# Crystals that contain scandium: search by mean nearest-neighbour distance

The task is to find, among 16 crystals that contain scandium, one with a mean nearest-neighbour distance within 0.0500 Å of 1.7120 Å. Each candidate requires a separate PBEsol calculation in GPAW. For every candidate the mean atomic mass is available in advance:

| candidate | mean atomic mass (u) |
|---|---|
| ScBN2 (P3m1) | 20.9 |
| LaYSc2O6 (P4/mmm) | 41.4 |
| ScZrNi3Ru3 (P-4m2) | 76.9 |
| SrScGa8 (C2/m) | 69.0 |
| ScNbN2Cl2 (P-6m2) | 39.5 |
| NaScSi2O6 (C2/c) | 22.0 |
| ScGa3N4 (Pm-3m) | 38.8 |
| ScAs2S4I (P4/mmm) | 56.2 |
| ScAl3 (Cu3Au type) | 31.5 |
| ScInSeO2 (P2/m) | 54.1 |
| Sc2BiF9 (Cmmm) | 39.2 |
| ScVCu2 (P4/mmm) | 55.7 |
| ScCd (CsCl type) | 78.7 |
| ScPbSe2I (I-4m2) | 107.4 |
| YScN2 (R-3m) | 40.5 |
| SrSc2HfO6 (P4/mmm) | 45.2 |

The choice is guided by earlier results for crystals that contain scandium, in which a higher mean atomic mass was mostly accompanied by a larger mean nearest-neighbour distance.

ScPbSe2I is calculated first. Its mean nearest-neighbour distance is 2.7635 Å. The value is above the target, which calls for a lower mean atomic mass. SrSc2HfO6, at 45.2 u, gives 2.1184 Å. Since the value lies above the target, NaScSi2O6 is chosen for its lower mean atomic mass of 22.0 u. It yields 1.7518 Å. The tolerance is met, and this crystal is the one looked for. The search took three runs.